The task is to find a share of Ti replaced by V for TiO2 (I4_1/amd). At that share of Ti replaced by V, the net spin moment per atom should be 0.25 μB, within 0.01 μB. Calculations with r2SCAN in VASP answer this. The settings at which a calculation may be performed are restricted to 25, 50, 75 and 100 %.

The first result is 0.08 μB. It comes from the run at 25 %. The first value was too low. It came from a setting at the end of the range. Every other setting lies on the same side. We try 50 % and get 0.17 μB. A linear estimate puts the target near 72 %. The nearest setting available is 75 %. There the result is 0.25 μB. This is within the tolerance. The search ends here.